Which of 11 crystals that contain sodium had a band gap of 2.3 eV, within 0.2 eV? We calculated one candidate after another with PBE in SIESTA.

From earlier calculations, the candidates had the following values of mean nearest-neighbour distance:

| candidate | mean nearest-neighbour distance (Å) |
|---|---|
| Na6ZnTl2 (C2/m) | 3.063 |
| NaZnCO3F (P-6m2) | 1.655 |
| NaLi2Si (I4/mmm) | 2.830 |
| NaLi2C3N3O3 (Cm) | 1.483 |
| NaF (P6_3/mmc) | 2.288 |
| NaGa2Cd (Heusler) | 3.024 |
| NaLiFe4O6 (P-3m1) | 2.115 |
| Na3P (P6_3/mmc) | 2.900 |
| Na2S (P6_3/mmc) | 2.858 |
| NaLiBi2F12 (R-3m) | 2.057 |
| Na2MnCl4 (Pbam) | 2.629 |

For crystals that contain sodium, a larger mean nearest-neighbour distance had mostly come with a smaller band gap in earlier results, so the search followed that trend.

1. We started with Na3P, which gave 0.4 eV.
2. To bring the value up, we picked NaF, with a smaller mean nearest-neighbour distance of 2.288 Å, and obtained 5.4 eV.
3. A linear estimate from the last two results gave a mean nearest-neighbour distance of about 2.667 Å. The closest remaining candidate was Na2MnCl4 (2.629 Å), which gave 2.2 eV.

That matched the target of 2.3 eV, so the search stopped after three runs.